We want to find, among 10 crystals with the spinel structure that contain selenium, a crystal whose density is 5.5 g/cm³, allowing 0.1 g/cm³. The density is calculated for one candidate after another with PBE in Quantum ESPRESSO 7.5. We already know the mean atomic mass of all candidates, as follows.

```
candidate  mean atomic mass (u)
Sc2ZnSe4                  67.31
Sc2NiSe4                  66.36
Cr2CdSe4                  76.04
Cr2CuSe4                  69.06
Sc2MnSe4                  65.82
MgAl2Se4                  56.31
Sc2FeSe4                  65.95
ZnCr2Se4                  69.32
Al2CdSe4                  68.89
In2CdSe4                  93.99
```

For crystals with the spinel structure that contain selenium, earlier results suggest that where the mean atomic mass is higher, the density is mostly higher as well. That points us toward the next candidate.

1. Our first choice is Sc2ZnSe4. The result is 4.6 g/cm³.
2. Since the value is too low, we pick a candidate with a higher mean atomic mass. That is Cr2CdSe4, at 76.04 u, which yields 5.5 g/cm³.

Cr2CdSe4 meets the target with 5.5 g/cm³, after two runs.